## Finding the biaxial strain in the (001) plane that gives SiC (zinc blende) a target mean nearest-neighbour distance

For SiC (zinc blende), the mean nearest-neighbour distance should come to 1.899 Å, within 0.001 Å. Calculations with PET-OMat-S in UPET 0.3.1 determine the biaxial strain in the (001) plane needed. Calculations are available only at the following settings: -0.5, 0, +0.5 and +1 %.

At 0 %, the result is 1.895 Å. The value so far is too low. Since stretching a crystal usually moves its atoms apart, the next run moves to +0.5 %, which gives 1.899 Å. The result is close enough to the target of 1.899 Å, and the search stops here.